### Tuning the mean nearest-neighbour distance of W2TeSe3 (single layer) through the biaxial strain in its plane

We now ask at which biaxial strain in its plane the mean nearest-neighbour distance of W2TeSe3 (single layer) reaches 2.5887 Å, to within 0.0010 Å, and we answer this with calculations using PBE in VASP. The calculations, however, can be carried out only at 0, +0.8, +1.6 and +3.2 %, so any answer has to come from among these settings.

Starting at 0 %, we obtain 2.5798 Å. To correct a value that is too low, we use the fact that stretching a crystal usually moves its atoms apart. It points to +0.8 % as the next setting, for which we find 2.5845 Å. By a linear estimate from the last two runs, the target should lie at about +1.51 %. The run at +1.6 %, the nearest setting available, gives 2.5894 Å. That falls within the tolerance, so no further runs are needed, and the search is complete after three runs.